This page tracks a search through 12 sulfur-doped crystals for a change in volume per atom of 2.236 % within 0.200 %, with each candidate calculated separately in the unnamed plane-wave code at the PBE level.

Below is the distance to the site's neighbours of every candidate as obtained in earlier calculations.

```
candidate  crystal structure                                                               defect  mean distance to neighbours (Å)
TiO2                P4_2/mnm                                            S-doped, cell of 24 atoms                            2.356
Si6GeC5                   Cm                                            S-doped, cell of 36 atoms                            2.177
TiZn3AgP4              P-43m                                            S-doped, cell of 36 atoms                            2.546
TaN                  WC type                                            S-doped, cell of 36 atoms                            2.350
NaLiBrCl                 R3m  S-doped, −1.5% biaxial strain in the (0001) plane, cell of 28 atoms                            2.734
Nb4AsP3                   Cc                                            S-doped, cell of 32 atoms                            2.564
AlGa5As6                  R3                                            S-doped, cell of 24 atoms                            2.497
Al2SbAs                   Cm                                            S-doped, cell of 24 atoms                            2.553
Au2PbP2                 Cmcm                                            S-doped, cell of 30 atoms                            2.368
YSc3InN5                 R3m                                            S-doped, cell of 40 atoms                            2.460
Cs2SnI6                Fm-3m                                            S-doped, cell of 36 atoms                            2.430
Ga3AsP2                   Cm                                            S-doped, cell of 36 atoms                            2.484
```

Among sulfur-doped crystals, a larger distance to the site's neighbours has mostly gone together with a smaller change in volume per atom in earlier results. We use this to choose the next candidate. The search begins with S-doped Au2PbP2, at 0.194 %. Because the result is too low, we choose S-doped TaN next, whose distance to the site's neighbours of 2.350 Å is smaller. Its value is 2.362 %. This crystal meets the tolerance, and the search closes after two runs.